## Target effective hole mass within crystals that contain germanium: candidate search

Which of 13 crystals that contain germanium has an effective hole mass of 0.7 mₑ, within 0.1 mₑ? Candidates are calculated one after another with r2SCAN in GPAW.

For each candidate, the minimum direct gap from previous calculations is shown in the table below.

| candidate | minimum direct gap (eV) |
|---|---|
| Si5Ge2PbC4 (R3) | 0.48 |
| CsGeIBr2 (P4/mmm) | 0.54 |
| Li2GeS3 (Cmc2_1) | 2.99 |
| Zn4Si3GeN8 (P-4) | 3.49 |
| Si13Ge (Cm) | 0.97 |
| Si5GeSn2 (Cmm2) | 0.40 |
| Ge2O3 (P2_1/c) | 2.23 |
| Zn2SiGeSb4 (Pc) | 0.46 |
| CsGeBr2Cl (Cm) | 1.57 |
| SiGe9 (Imm2) | 0.68 |
| Si5GeN8 (Cc) | 4.97 |
| Si3Ge2Sn (Imm2) | 0.31 |
| SiGeSn2 (P-4m2) | 0.32 |

In choosing among the candidates, use is made of the observation that, for crystals that contain germanium, a larger minimum direct gap mostly goes with a larger effective hole mass. Si5GeN8 is calculated first, giving 1.4 mₑ. This is too high, so a crystal with a smaller minimum direct gap is taken next: Li2GeS3, with 2.99 eV. It gives 0.7 mₑ. This crystal is therefore the one that was sought, and the search ends.